Among 10 films with (10-10) faces that contain nickel, the task is to find one with a net spin moment per atom of 0.70 μB, within 0.02 μB. Candidates were run with PBE in Quantum ESPRESSO, one by one. For reference, here is the density of states near the Fermi level of every candidate, taken from previous calculations.

| candidate | crystal structure | film | DOS within 0.2 eV of the Fermi level (states/eV per atom) |
|---|---|---|---|
| NiRu3(10-10) | – | 9 Å, Ni at the surface | 1.59 |
| Ni3Cu(10-10) | – | 9 Å, Cu at the surface | 1.62 |
| Ni3Pt(10-10) | – | 9 Å, Pt at the surface | 1.70 |
| FeNi(10-10) | R-3m | 3.6 Å | 1.21 |
| NiPt(10-10) | R-3m | 3.9 Å | 1.87 |
| NiCu(10-10) | R-3m | 4.4 Å | 1.20 |
| Ni(10-10) | hcp | 12.9 Å | 1.99 |
| NiPd(10-10) | P-3m1 | 9.3 Å | 1.67 |
| Ni2Pd(10-10) | CdI2 type | 9.1 Å | 1.67 |
| Ni3Au(10-10) | – | 9 Å, Au at the surface | 1.60 |

The choice is guided by earlier results for films with (10-10) faces that contain nickel. In these, crystals with a higher density of states near the Fermi level mostly also have a larger net spin moment per atom.

The search begins with NiCu(10-10), which gives 0.25 μB.

Below the target, so the search turns to a higher density of states near the Fermi level. For NiRu3(10-10), with a density of states near the Fermi level of 1.59 states/eV per atom, the result is 0.03 μB.

The result for NiRu3(10-10) moved away from the target, against the rule of thumb, so the density of states near the Fermi level is not all that matters. The search continues. Since the value is too low, the next candidate should have a higher density of states near the Fermi level. That is Ni(10-10), at 1.99 states/eV per atom, and it yields 0.69 μB.

This crystal meets the target of 0.70 μB and is the one we wanted. The search took three runs.